There are 13 crystals of space group R-3m to choose from, and the one wanted has a c-axis phonon-limited resistivity at 300 K of 12 μΩ cm, to within 2 μΩ cm. Its c-axis phonon-limited resistivity at 300 K is found by calculations with r2SCAN in the unnamed code, done for one candidate after another.

Earlier calculations give the Drude plasma energy for every candidate, as shown in the following table.

| candidate | Drude plasma energy (eV) |
|---|---|
| TiVC2 | 4.868 |
| Sc2AsSe | 4.570 |
| Ta3C2 | 5.275 |
| Sc2GeS | 2.855 |
| V3Mo2 | 5.509 |
| NiIr | 7.781 |
| Sc2AsTe | 3.751 |
| InCd2N | 4.876 |
| Li3Ga2 | 5.705 |
| Hf2AlC | 4.291 |
| Sc2AsO | 4.058 |
| Sc2AsS | 4.956 |
| YHfN2 | 6.399 |

For crystals of space group R-3m, previous calculations suggest that a higher Drude plasma energy usually goes together with a smaller value of the c-axis phonon-limited resistivity at 300 K. The search made use of this trend.

The first calculation is for TiVC2 and gives 26 μΩ cm.

This is too high, so the next candidate has a higher Drude plasma energy: Li3Ga2, with 5.705 eV. It gives 15 μΩ cm.

The value is too high. The next choice is therefore YHfN2, which has a higher Drude plasma energy of 6.399 eV, and its result is 11 μΩ cm.

With this value inside the tolerance, this crystal is the one that was looked for.